The question is which thickness of a film with (010) faces brings the minimum direct gap of ZnCdSe2 (Cm) to 2.619 eV, within 0.040 eV. It is answered by HSE06 calculations carried out with VASP 6.6.1. All structures used here had previously been relaxed with PBEsol. Runs are available at 4.1, 6.2, 8.3 and 10.3 Å and at no intermediate or further settings.

At 6.2 Å, the first calculation gives 2.923 eV.

The first value exceeds the target. To find which way to go, 4.1 Å is tried next, which gives 3.363 eV.

Going the other way, to 10.3 Å, gives 2.618 eV, because the previous step moved away from the target.

This meets the target within the tolerance. The search stops here, with three runs made in total.